Among 11 crystals that contain carbon we look for a crystal whose density is 5.01 g/cm³ to within 0.50 g/cm³. Each candidate is calculated separately with BLYP+D3(BJ), using VASP.

The mean atomic mass of each candidate is known beforehand. The values are:

```json
[
  {"candidate": "ZrC", "structure": "rock salt", "mean atomic mass (u)": 52},
  {"candidate": "WC", "structure": "Cmmm", "mean atomic mass (u)": 98},
  {"candidate": "WC", "structure": "rock salt", "mean atomic mass (u)": 98},
  {"candidate": "TiC", "structure": "WC type", "mean atomic mass (u)": 30},
  {"candidate": "Ta2C", "structure": "CdI2 type", "mean atomic mass (u)": 125},
  {"candidate": "SiC", "structure": "P6_3mc", "mean atomic mass (u)": 20},
  {"candidate": "SiC", "structure": "wurtzite", "mean atomic mass (u)": 20},
  {"candidate": "LaRh3C", "structure": "Pm-3m", "mean atomic mass (u)": 92},
  {"candidate": "W2C", "structure": "CdI2 type", "mean atomic mass (u)": 127},
  {"candidate": "TiC", "structure": "rock salt", "mean atomic mass (u)": 30},
  {"candidate": "HfC", "structure": "rock salt", "mean atomic mass (u)": 95}
]
```

Earlier results for crystals that contain carbon show that those with a higher mean atomic mass mostly have a higher density. This guides the choice of candidates.

The search begins with HfC, and the result is 12.80 g/cm³. Since the value exceeds the target, we turn to a crystal with a lower mean atomic mass, TiC (WC type) (30 u). Its result is 4.76 g/cm³. This crystal is the one sought, and the search ends.